**Finding the biaxial strain in the (0001) plane at which AlGaAsN (P3m1) reaches a target mean nearest-neighbour distance**

The aim of this numerical experiment is to find the biaxial strain in the (0001) plane at which the mean nearest-neighbour distance of AlGaAsN (P3m1) reaches 2.046 Å, within 0.001 Å, using PBEsol calculations in Quantum ESPRESSO 7.5. Runs are available at -2.4, -1.6, -0.8 and 0 % and at no other setting.

We begin at 0 %, where the calculation yields 2.060 Å. As the current result is too high and stretching a crystal usually moves its atoms apart, the search continues on the side this indicates, with −0.8 %. That run gives 2.055 Å. Fitting a straight line to the last two results suggests a setting of about −2.24 %. The run at −2.4 %, which is closest to this estimate, gives 2.046 Å. The target of 2.046 Å is thus met within the tolerance, which concludes the search.

The runs described above are listed in the table below in the order in which they were carried out.

<table>
<tr><th>strain (%)</th><th>mean nearest-neighbour distance (Å)</th></tr>
<tr><td>0</td><td>2.060</td></tr>
<tr><td>−0.8</td><td>2.055</td></tr>
<tr><td>−2.4</td><td>2.046</td></tr>
</table>